Progress report: pressure and the mean nearest-neighbour distance of ScAl2 (cubic Laves)

I am looking for the pressure at which the mean nearest-neighbour distance of ScAl2 (cubic Laves) comes to 2.782 Å (within 0.004 Å), using PBE in GPAW 26.7.0. For this question I am limited to the settings 0, 3, 6 and 9 GPa, and I cannot place runs between them.

My first calculation was at 0 GPa. The result is 2.836 Å. The value so far was too high. Since pressure usually brings the atoms closer together, I moved to 3 GPa, on the side this points to, and obtained 2.806 Å. A straight line through the last two runs reaches the target at about 5.4 GPa. The nearest available setting is 6 GPa, which gives 2.780 Å. This meets the target within the tolerance, so I concluded the search after three runs.

I have collected every run mentioned above in the following table, in the order in which I made them.

| pressure (GPa) | mean nearest-neighbour distance (Å) |
|---|---|
| 0 | 2.836 |
| 3 | 2.806 |
| 6 | 2.780 |